**Screening films that contain germanium for a target ionisation energy**

The question is which of 12 films that contain germanium has an ionisation energy of 7.871 eV, within 0.100 eV. I calculate the ionisation energy for one candidate at a time with PBE in GPAW 26.7.0.

Earlier calculations give the following band gap for the candidates.

| candidate | crystal structure | film | band gap (eV) |
|---|---|---|---|
| Ge2SnTe2S(010) | Cm | 8.4 Å | 0.80 |
| SiGe5(100) | I-4m2 | 6.1 Å, H-capped | 1.27 |
| Ba6SiGeI4(010) | Fdd2 | 10.7 Å | 0.40 |
| Ge5S4O6(0001) | – | 10 Å, S at the surface | 1.14 |
| TiGeO4(010) | Cmmm | 6.5 Å | 1.80 |
| Ge2SnPb(11-20) | P3m1 | 8.9 Å | 0.17 |
| SnGeSiC(11-20) | R3m | 7.5 Å | 0.19 |
| Ge5Te4S(010) | Cm | 8.3 Å | 0.81 |
| ZrGeO4(100) | Cmmm | 6.6 Å | 1.64 |
| Si3Ge2Sn(100) | Imm2 | 8.1 Å, H-capped | 0.89 |
| GeSnTeSe(11-20) | R3m | 8.5 Å | 0.76 |
| GeSe2(100) | Fdd2 | 12.8 Å | 1.17 |

Among films that contain germanium, a larger band gap has mostly gone with a higher ionisation energy in earlier results. I let this guide my choice. Run 1: SiGe5(100), with an ionisation energy of 4.663 eV. The last value is too low. I continue with TiGeO4(010), whose band gap of 1.80 eV is larger, and get 7.826 eV. This crystal is the one I was looking for, so the search ends here.